For Li2WSnO6 (P4/m), the pressure is sought at which the minimum direct gap equals 3.37 eV, with a tolerance of 0.01 eV. The values are obtained from calculations with LAK in VASP. The crystal structures used in these calculations had previously been relaxed with PBEsol. Results can be obtained at 0, 2.5, 5 and 10 GPa, and at no other settings.

The starting point is 0 GPa, which gives 3.40 eV.

The search began at the edge of the range of settings, where the computed value proved too high. All remaining candidates lie on a single side, and among them 2.5 GPa is examined next, with a result of 3.37 eV.

This agrees with the target within the tolerance, so no further calculation is required.